This search looks for the pressure that brings the volume per atom of Co4B3 (C2/c) to 7.930 Å³. A deviation of up to 0.010 Å³ is accepted. All runs use PBEsol in the unnamed plane-wave code. Only the settings 0, 2.5, 5, 7.5 and 10 GPa were available for the runs.

At 0 GPa, the calculation yields 8.032 Å³. The value obtained so far is too high. Since pressure lowers the volume per atom, the search moves to 2.5 GPa. This run gives 7.962 Å³. The last change helped but was not enough. The next setting is 5 GPa, which gives 7.896 Å³. Neither 2.5 GPa nor 5 GPa gives a result within the tolerance. Their results lie on opposite sides of the target of 7.930 Å³. The closest value is 7.962 Å³, from 2.5 GPa. Linear interpolation between them gives approximately 3.7 GPa.